**Searching crystals of space group P3m1 that contain sulfur for a target band gap**

Calculations with VASP 6.6.1 at the rSCAN level are applied to 8 crystals of space group P3m1 that contain sulfur, one at a time, to find a crystal whose band gap is 1.19 eV within 0.10 eV.

For each of the candidates, the formation energy has already been calculated in earlier work, and these values are collected in the table below.

| candidate | formation energy (eV/atom) |
|---|---|
| Zn3SeS2 | -0.93 |
| Mg3SeS2 | -1.59 |
| MgZnSeS | -1.21 |
| CdPbS2 | -0.59 |
| ReWMoS9 | 0.00 |
| Hg3SeS2 | -0.22 |
| Cd3SeS2 | -0.77 |
| CaZnSeS | -1.39 |

Since earlier results for crystals of space group P3m1 that contain sulfur show that those with a higher formation energy mostly have a smaller band gap, the formation energy of each candidate offered a guide to where its band gap would lie.

The first candidate is Hg3SeS2, whose band gap comes out as 0.00 eV.

The value lies below the target, which points to a candidate whose formation energy is lower. For Cd3SeS2, with -0.77 eV/atom, the result is 1.13 eV.

The crystal thus satisfies the requirement, and the search concluded after two runs.